To find the pressure that brings the change in volume per atom of Be2PtRu (P4/mmm) to −0.872 % (within 0.100 %), I ran a series of CHGNet 0.3.0 calculations in the chgnet package. My runs are limited to 2, 4, 6 and 8 GPa, with nothing in between.

My first run was at 4 GPa, which gives −1.540 %. The value is below the target, and with a single point I can't tell the direction, so I tried 8 GPa next, which gives −3.030 %. A linear estimate from the last two runs gives roughly 2.2 GPa, so the next run was at 2 GPa, the closest I can do, with −0.871 %. This one is on target: 2 GPa gives −0.871 %. In total I needed three runs.